Here is our question. At which strain along [100] under uniaxial stress does the minimum direct gap of Ta3NbO10 (Amm2) reach 2.729 eV, within 0.005 eV? We answer it with PBE calculations in CP2K 2026.2. All structures had been relaxed in advance. That relaxation used PBEsol, a different method. Only the following settings can be chosen for a run: 0, +0.5, +1 and +1.5 %.

We begin at 0 %. The first run gives 2.796 eV. The first run sat at one end of the range of settings, and its result came out too high. That leaves settings on one side only. The next run, at +0.5 %, gives 2.760 eV.

The last two runs define a straight line. That line hits the target near +0.93 %. We run at +1 %, the nearest setting, and obtain 2.726 eV. This value lies within the tolerance. The search ends after three runs.

For reference, the following table collects all the runs in the order we made them.

| strain (%) | minimum direct gap (eV) |
|---|---|
| 0 | 2.796 |
| 0.5 | 2.760 |
| 1 | 2.726 |